Calculations with PBE in GPAW are used to find the biaxial strain in the (010) plane at which FeNiB (Fmmm) has a volume per atom of 8.842 Å³, to within 0.020 Å³. The choice is limited to -3, -2, -1 and 0 %, because runs were possible only at these settings.

The first run, at 0 %, gives 8.958 Å³. Up to this point the value was too high. It is known that stretching a crystal usually gives it more volume, so the search moved to -2 % and obtained 8.735 Å³.

A linear estimate based on the last two runs points to about -1.0 %. We therefore run at -1 %, the closest available setting, and obtain 8.844 Å³. This is within the tolerance, so the search ended after three runs.